Using the unnamed code and r2SCAN, we look for the biaxial strain in the (10-10) plane at which the calculated band gap of MgZnSe2 (R3m) equals 2.086 eV, allowing a deviation of 0.010 eV. Keep in mind that runs are available only at 0, +0.8, +1.6 and +2.4 %, so the answer has to be one of these values.

The first calculation, at 0 %, yields 2.241 eV. Since the first run already sat at an end of the range and came out too high, the search can only move the other way. +1.6 % gives 2.084 eV. This result is within the tolerance, which completes the search. For an exact value of 2.086 eV, interpolation between the runs gives a setting of about +1.580 %.